**Screening films that contain zinc for a wanted ionisation energy**

For a set of 12 films that contain zinc, the task is to find one with an ionisation energy of 6.58 eV, within 0.10 eV. Candidates are calculated one by one with HSE06@PBE in GPAW 26.7.0. The crystal structures had been relaxed with PBEsol before these calculations. Earlier calculations provide the band gap of each candidate, as listed below.

```
candidate        crystal structure                    film  band gap (eV)
ZnSe2(110)                    Pa-3                   4.4 Å            1.9
MgZn3S4(11-20)                P3m1                   5.7 Å            4.0
Zn2CdSe3(10-10)             P6_3mc                  10.6 Å            2.2
MgZnSe2(11-20)                 R3m                   8.2 Å            3.2
ZnGeO3(11-20)                  R-3                   5.0 Å            3.8
ZnF2(110)                   rutile                  10.0 Å            5.5
Zn4Se3S(10-10)                   –  14 Å, S at the surface            2.8
ZnS(11-20)                wurtzite                  11.3 Å            3.8
ZnCd3Se4(11-20)               P3m1                   4.2 Å            3.1
ZnCdSeS(11-20)                P3m1                   4.0 Å            3.5
ZnWO4(001)                    P2/c                   9.8 Å            4.7
ZnSiCS(11-20)                  R3m                   9.9 Å            1.9
```

For films that contain zinc, earlier results show that a larger band gap mostly goes with a higher ionisation energy, and the choice of candidates followed this trend.

Starting with Zn4Se3S(10-10), the calculated ionisation energy is 6.46 eV. This is too low, so a crystal with a larger band gap is next: ZnCd3Se4(11-20), whose band gap is 3.1 eV. It gives 6.54 eV. The search stopped here, since this crystal gives the required value within the tolerance.